**A worked example: screening crystals of space group R3m that contain carbon by density**

We have 12 crystals of space group R3m that contain carbon, and we want to find one with a density of 6.5 g/cm³, within 0.1 g/cm³. The density is calculated with LDA in CP2K, one candidate at a time.

For each candidate, the mean atomic mass is already available. The table below lists it.

```
candidate   mean atomic mass (u)
SiSn2C                        69
SiPb2C2                       93
SnC                           65
ZnTe2C                        83
Ti4GeC2                       41
Al4GeC2                       29
Si3GeSn2C4                    44
Si2GeC                        35
VGeBC                         37
ZrSiC2                        36
GeSnC2                        54
SiGe2C2                       39
```

When we choose among the candidates, a pattern from earlier results helps. In crystals of space group R3m that contain carbon, those with a higher mean atomic mass mostly also have a higher density.

1. To begin, we calculate Ti4GeC2 and obtain a density of 4.8 g/cm³.
2. Too low. So the next pick has a higher mean atomic mass. SiSn2C, with 69 u, gives 6.1 g/cm³.
3. The last two results define a straight line, and that line meets the target at a mean atomic mass of about 78 u. Of the remaining candidates, ZnTe2C, with 83 u, is the best match. It gives 6.6 g/cm³.

We can stop here: this crystal meets the target of 6.5 g/cm³.